Sought is a crystal among 11 crystals of space group I4/mmm whose bulk modulus is 184.45 GPa (within 8.00 GPa). Candidates are calculated one after the other with PET-OMat-S, using UPET.

For reference, mean nearest-neighbour distance is listed below for all candidates, taken from calculations made earlier.

| candidate | mean nearest-neighbour distance (Å) |
|---|---|
| Hf4NbC5 | 2.29 |
| Ba2HfSe2S2 | 2.77 |
| TiAgGe | 2.60 |
| Fe2NiPd5 | 2.70 |
| Ta2Nb2C3 | 2.18 |
| TiAl3 | 2.71 |
| Ga2Fe9Si | 2.45 |
| SrMnPb2 | 3.09 |
| Y2AlN3 | 2.13 |
| Co2NiRuSi8 | 2.35 |
| Ni2RuSi6 | 2.37 |

For crystals of space group I4/mmm, earlier results indicate that the bulk modulus is mostly lower when the mean nearest-neighbour distance is larger. This trend was applied when selecting candidates.

For Hf4NbC5, the first candidate, a bulk modulus of 242.40 GPa is calculated. Too high a value is found, so the search moves to a larger mean nearest-neighbour distance. For Ga2Fe9Si, with 2.45 Å, 127.74 GPa is obtained. Fitting a straight line to the last two results gives a mean nearest-neighbour distance of about 2.37 Å. So Ni2RuSi6 is next, at 2.37 Å. Its result is 154.66 GPa. The linear estimate from the last two results is a mean nearest-neighbour distance of about 2.28 Å. The remaining candidate nearest to that is Co2NiRuSi8, at 2.35 Å, and it gave 159.24 GPa. Search outcome: no match. According to the guiding rule and the values computed so far, the wanted crystal should have a mean nearest-neighbour distance in the range 2.29 Å to 2.35 Å. No candidate left untested falls within this range. The closest value, 159.24 GPa, was given by Co2NiRuSi8.